**Electron affinity across single layers: locating a wanted value**

We look for a crystal among 10 single layers with an electron affinity of 4.072 eV, to within 0.070 eV. Each candidate is calculated separately, using PBEsol+SOC in VASP. The relaxation of the structures was carried out with PBEsol, before the calculations reported here.

Earlier calculations give the band gap of each candidate, listed in the table below.

```
candidate  band gap (eV)
WTe2                0.90
LiBr                5.22
BaBi2Te4            0.52
AgBr                1.64
ZrSeS               0.34
CuBr                1.56
Al2SeS              1.98
HfSnS4              0.22
CrCl3               1.76
PbBi2Te4            0.36
```

To choose the next candidate, the workflow relies on earlier results for single layers: in these, a larger band gap mostly comes with a smaller electron affinity. For the first candidate, BaBi2Te4, the calculation gives 4.990 eV. The target lies below this result, so the search continues with AgBr, which has a larger band gap of 1.64 eV. It yields 4.568 eV. The result is above the target. We move to a crystal with a larger band gap, CrCl3 at 1.76 eV, and obtain 4.716 eV. With CrCl3, the value moved away from the target instead of toward it. The band gap alone does not decide the outcome, and we continue. Since the value is too high, we pick Al2SeS, whose band gap is larger at 1.98 eV. The calculation gives 4.075 eV. Since this matches 4.072 eV within the tolerance, the search ends with this crystal.